Calculations with SIESTA 5.4.2 at the LDA level are employed to determine the pressure at which the density of VZn3 (Cu3Au type) equals 8.20 g/cm³ within 0.02 g/cm³. Calculations are available only at 0, 2, 4 and 8 GPa, so the answer has to be drawn from these settings.

The opening run is made at 0 GPa and returns 8.10 g/cm³.

The result so far was too low, and since pressure raises the density, the next run used 4 GPa, which gave 8.31 g/cm³.

A straight line through the last two runs reaches the target at about 1.9 GPa, and the nearest available setting, 2 GPa, gives 8.19 g/cm³.

This lies within the tolerance, and the search ended there.